For Cd5Te4Se (I-4), which share of Cd replaced by Hg brings the Debye temperature to 127 K, within 1 K? We calculate it with PET-MAD-S 1.6, using UPET 0.3.1. The settings we can actually compute are 20, 60, 80 and 100 %, and no others.

The first run, at 80 %, gives 133 K. This is above the target, and one run is not enough to know which way to move. At 20 % the result is 151 K. The linear estimate from the last two runs is about 100 %. The nearest setting we can use is 100 %: 127 K. That is inside the tolerance. No further runs are needed.